To find which of 8 crystals of space group P2_1/m has a band gap of 0.41 eV within 0.06 eV, candidates are calculated one at a time with HSE06 in VASP 6.6.1. Before these calculations, the structures were relaxed with a different method, PBE+D3(BJ).

Below, each candidate is listed with its mean atomic mass, which is known beforehand.

```
candidate,mean atomic mass (u)
Cu2BiSbO4,65.2
Mo2TeS3,69.3
WMoTe4,131.7
TiS3,36.0
ZrS3,46.9
HfS3,68.7
HfTiBr2N2,69.0
Sn2SeS3,68.8
```

Earlier results for crystals of space group P2_1/m show that those with a higher mean atomic mass mostly have a smaller band gap. This guides the choice of the next candidate.

1. For the first candidate, Cu2BiSbO4, the result is 1.26 eV.
2. The result is above the target. The next candidate, WMoTe4, has a higher mean atomic mass of 131.7 u and gives 0.00 eV.
3. The value falls short of the target. Next is Mo2TeS3, which has a lower mean atomic mass (69.3 u), and it gives 0.91 eV.

The search ended without a match. Judging by the results so far and the rule that guided the search, the wanted crystal should have a mean atomic mass between 69.3 u and 131.7 u, but none of the untried candidates falls in that range. The closest result was that of WMoTe4, at 0.00 eV.